This brief records a search for the strain along [010] under uniaxial stress that brings the uniaxial stress of Pt8SeS7 (P1) to 2.0 GPa, to within 0.2 GPa, using PBEsol as implemented in VASP. Calculations are available only at the following settings: -1.6, -0.8, +0.8 and +1.6 %.

The first run, at -0.8 %, gives -1.0 GPa.

At this stage the result is too low. It is known that more stretching needs more tensile stress. The search therefore moves to +1.6 %, where the value is 2.0 GPa.

With 2.0 GPa at +1.6 %, the requirement is satisfied. In all, two runs were made.